Calculations with revPBE in GPAW 26.7.0 are made for one candidate after another, to find which of 17 crystals that contain sulfur has a band gap of 2.491 eV within 0.100 eV. The table below lists the mean nearest-neighbour distance for each candidate, taken from earlier calculations.

| candidate | mean nearest-neighbour distance (Å) |
|---|---|
| Hf3P2S3 (P-62m) | 2.58 |
| HfS (WC type) | 2.63 |
| MgSnS2 (P4/mmm) | 2.81 |
| ZnIn2S4 (spinel) | 2.49 |
| Mg3SO2 (P-3m1) | 2.28 |
| MgSnSeS (R3m) | 2.79 |
| Cd4Se3S (P-43m) | 2.64 |
| NaNbS2 (P6_3/mmc) | 2.60 |
| In2HgS4 (spinel) | 2.63 |
| KNbS3 (R3m) | 2.52 |
| Al2CdS4 (spinel) | 2.47 |
| ZnCdSeS (Pmm2) | 2.48 |
| MgAl2S4 (spinel) | 2.45 |
| ZnIn4HgS8 (F-43m) | 2.56 |
| Pb4TeSe2S (I4/mmm) | 3.08 |
| Hf3AsPS3 (P-6) | 2.59 |
| PbS (rock salt) | 3.03 |

The choice is guided by earlier results for crystals that contain sulfur: in these, a larger mean nearest-neighbour distance mostly accompanies a smaller band gap.

The first candidate is MgAl2S4, whose band gap comes out as 2.629 eV. The result exceeds the target, so the search turns to a larger mean nearest-neighbour distance. With ZnIn2S4, whose mean nearest-neighbour distance is 2.49 Å, the value is 1.105 eV. The result falls short of the target, so the search turns to a smaller mean nearest-neighbour distance. With Al2CdS4, whose mean nearest-neighbour distance is 2.47 Å, the value is 2.442 eV. The crystal therefore meets the requirement, and the search stops after three runs.